**Locating the biaxial strain in the (100) plane that yields a desired density for TaO2F (P4_2/mmc)**

This section locates the biaxial strain in the (100) plane at which the calculated density of TaO2F (P4_2/mmc) equals 6.72 g/cm³, within 0.02 g/cm³. All runs use LDA in SIESTA 5.4.2. Calculations are available only at -2.4, -1.6, -0.8 and 0 %.

We start at 0 % and obtain 6.63 g/cm³. The value obtained so far is too low. It is known that stretching a crystal usually lowers its density, so the search moves to −1.6 % and obtains 6.83 g/cm³. Linear estimation from the two latest runs gives about −0.72 %. The nearest available setting is −0.8 %, which returns 6.73 g/cm³. This value falls inside the tolerance, which concludes the search.